### A survey of crystals that contain gallium for a prescribed transverse speed of sound

Among 12 crystals that contain gallium, a crystal is sought with a transverse speed of sound of 5.6 km/s, within a tolerance of 0.1 km/s. The transverse speed of sound of each candidate is calculated in turn with PET-MAD-S 1.6, using UPET.

Previous calculations supply the following values of the volume per atom for the candidates.

| candidate | structure | volume per atom (Å³) |
|---|---|---|
| Sc2AlGaN4 | Imm2 | 10.200 |
| GaInAu2S6 | P1 | 22.905 |
| AlGa2Cd3Sb3Te3 | Cm | 32.031 |
| Ga5SbAs3P | Cm | 23.378 |
| Al2GaIn5Sb2As6 | Pm | 27.736 |
| Al7Ga2InSb6As4 | Pm | 27.213 |
| Ga4Sb3P | P-43m | 26.532 |
| GaGeSn2 | Cm | 22.959 |
| Ga2In2SbP3 | Fmm2 | 24.862 |
| AlGa2As2N | I-4m2 | 18.451 |
| Sc4AlGa2BN8 | P1 | 10.807 |
| Ga6As5N | P31m | 20.435 |

The choice is guided by a trend in earlier results for crystals that contain gallium: those with a larger volume per atom mostly show a lower transverse speed of sound.

For Al7Ga2InSb6As4, the first candidate, the calculation yields 2.6 km/s.

Being too low, this value points to a crystal with a smaller volume per atom. Sc2AlGaN4, with 10.200 Å³, is calculated next and gives 5.6 km/s.

Accordingly, this is the crystal that was looked for, and no further candidates need be examined.